The band gap of crystals of space group I4mm that contain sulfur and the search for a target value

Which of 8 crystals of space group I4mm that contain sulfur has a band gap of 0.81 eV, within 0.06 eV? To answer this, the band gap was calculated one candidate at a time using r2SCAN in VASP. These calculations start from crystal structures which had been relaxed with LDA beforehand. Each candidate is listed below together with its mean atomic mass, which was known in advance.

| candidate | mean atomic mass (u) |
|---|---|
| Ca2ZrTiS2O4 | 34.7 |
| SnPb4Te2S3 | 129.9 |
| ZrTiCd2S2O4 | 49.2 |
| ZrTiPb2S2O4 | 68.2 |
| Na4Ag4TeSe2S | 70.1 |
| ZrTiSn2S2O4 | 50.5 |
| Ni6SbS2 | 59.8 |
| Cd4SnTe2S3 | 92.0 |

The choice of candidates was guided by earlier results for crystals of space group I4mm that contain sulfur, which show that those with a higher mean atomic mass mostly have a smaller band gap. The search begins with ZrTiCd2S2O4, for which the calculation gives 1.29 eV. The result is too high, which points to a higher mean atomic mass. The next candidate is therefore ZrTiPb2S2O4, with a mean atomic mass of 68.2 u, and it gives 1.56 eV. This does not fit the rule of thumb, since the result for ZrTiPb2S2O4 is further from the target, which means that more than the mean atomic mass is involved, and the search continues. Because the last result is too high, Cd4SnTe2S3 was taken next, as its mean atomic mass of 92.0 u is higher, and the calculation gives 0.00 eV. From a linear estimate based on the last two results, the target lies at a mean atomic mass of about 79.6 u. I therefore chose Na4Ag4TeSe2S, the nearest remaining candidate with 70.1 u, which gives 0.77 eV. This meets the target: Na4Ag4TeSe2S gives 0.77 eV, after four runs in total.